### Searching crystals of the WC type for a wanted elastic constant C11

Our aim was to find a candidate among 10 crystals of the WC type with an elastic constant C11 within 30 GPa of 329 GPa. The calculations were done one crystal at a time in MACE 0.3.16 with MACE-MPA-0.

Earlier calculations give us the volume per atom of each candidate, listed in the following table.

| candidate | volume per atom (Å³) |
|---|---|
| CaEu | 42.8 |
| NbCu | 15.8 |
| CuIr | 13.4 |
| WC | 10.2 |
| TaN | 10.9 |
| CrC | 8.2 |
| WN | 9.8 |
| NbP | 15.5 |
| CuRh | 13.3 |
| MoC | 10.3 |

Among crystals of the WC type, earlier results show that a lower elastic constant C11 is mostly found where the volume per atom is larger. This guided our choice.

We started with WN, which gives 802 GPa.

Since this is too high, the next candidate should have a larger volume per atom. We chose NbCu (15.8 Å³) and got 150 GPa.

Drawing a straight line through the two latest results, we expect the target near a volume per atom of 14.2 Å³. The closest remaining candidate is CuIr at 13.4 Å³, which gives 444 GPa.

This is too high, so next we tried a crystal with a larger volume per atom: NbP, whose volume per atom is 15.5 Å³. It gives 304 GPa.

This crystal fits the target of 329 GPa, and the search ends after four runs.